# Search over biaxial strain in the (010) plane for a specified volume per atom of Li2AlGaO4 (C2/m)

We require the biaxial strain in the (010) plane that brings the volume per atom of Li2AlGaO4 (C2/m) to 8.284 Å³ (tolerance 0.040 Å³). Runs were made with VASP at the PBEsol level. The settings that can be calculated are -3, -1.5, 0, +1.5 and +3 %. Values in between cannot be run.

The first run, at 0 %, gives 8.462 Å³. The result stands too high, and stretching a crystal usually gives it more volume. On that basis -1.5 % is chosen next and gives 8.258 Å³.

This meets the target of 8.284 Å³ within tolerance. The search is complete after two runs. Interpolation between the runs suggests that 8.284 Å³ exactly corresponds to about -1.31 %.